Target band gap for Ga2In2TeSe3 (P3m1): search over biaxial strain in the (0001) plane

The question for Ga2In2TeSe3 (P3m1) is which biaxial strain in the (0001) plane gives a band gap of 1.170 eV within 0.020 eV. Runs with r2SCAN+D3(BJ) in VASP 6.6.1 settle it. The available runs cover -2.4, -1.6, -0.8 and 0 % and no other settings.

The first run, at 0 %, gives 0.664 eV. Run one was made at the edge of the available settings. Its value was too low, which leaves settings on one side only. Setting -0.8 % comes next and gives 0.813 eV.

Drawing a straight line through the last two points gives about -2.72 %. The nearest setting we can use, -2.4 %, yields 1.160 eV. This is within the tolerance, so the search stops here.